The target is a uniaxial stress of 1.0 GPa for LaTaO4 (P2_1/c), within 0.2 GPa, and the variable to adjust is the strain along [100] under uniaxial stress. Each run was a calculation with PET-OMat-S in UPET 0.3.1. Only a fixed set of settings was available for the calculations, namely -1.5, -0.75, +0.75 and +1.5 %, so the answer has to be one of these.

At -0.75 %, the first calculation gives -1.0 GPa. It is known that more stretching needs more tensile stress. As the result up to this point was too low, this pointed towards +1.5 %, which gave 1.8 GPa. A straight line through the last two runs reaches the target at about +0.86 %. The nearest available setting is +0.75 %, which gives 1.0 GPa. This is within the tolerance, so the search ended here.